### The biaxial strain in the (100) plane needed for a chosen strain normal to the plane in SrCaGa2H2F8 (I4/mmm)

The question is at which biaxial strain in the (100) plane the strain normal to the plane of SrCaGa2H2F8 (I4/mmm) reaches 1.25 %, within 0.10 %. We answer it with PET-OMat-S calculations in UPET. Any run has to use one of -2, -1, +1 and +2 %. Settings in between are not available.

The first run, at +2 %, gives -1.32 %. So far the result is too low. The physics helps here: a crystal that is stretched in a plane usually gets thinner across it. Following that, we run +1 % and obtain -0.64 %. The linear estimate from the last two runs is about -1.8 %. The nearest setting we can use is -2 %: 1.19 %. That is within the tolerance, so the search stops here.